Selecting a crystal from crystals that contain antimony by its density

This section asks which of 8 crystals that contain antimony reaches a density of 8.106 g/cm³, to within 0.090 g/cm³. Candidates are calculated one by one with PBE+D3(BJ) in VASP.

The mean atomic mass of each candidate is already known and listed below.

\begin{tabular}{lrr}
\hline
candidate & structure & mean atomic mass (u) \\
\hline
AlBSb2 & R3m & 70.33 \\
Sb4TeSeO4 & C2/m & 75.76 \\
InAuSbCl & Pmn2\_1 & 117.25 \\
Sb2Se3 & Pnnm & 96.09 \\
Ga2SbAs & P4mm & 84.03 \\
Al2Sb4As3P3 & P3m1 & 71.56 \\
Mn2Sb2Te5 & P-3m1 & 110.16 \\
InB2Sb3 & P-6m2 & 83.62 \\
\hline
\end{tabular}

Among crystals that contain antimony, a higher mean atomic mass mostly goes with a higher density, as earlier results show. The search uses this to choose the next candidate.

The first candidate, Ga2SbAs, gives 6.350 g/cm³. Being below the target, this calls for a candidate with a higher mean atomic mass. Mn2Sb2Te5, at 110.16 u, gives 6.644 g/cm³. A result that is too low calls for a higher mean atomic mass. The candidate InAuSbCl has 117.25 u. It yields 8.117 g/cm³. The result meets the target of 8.106 g/cm³ within the tolerance. This crystal is the one sought, and the search ends after three runs.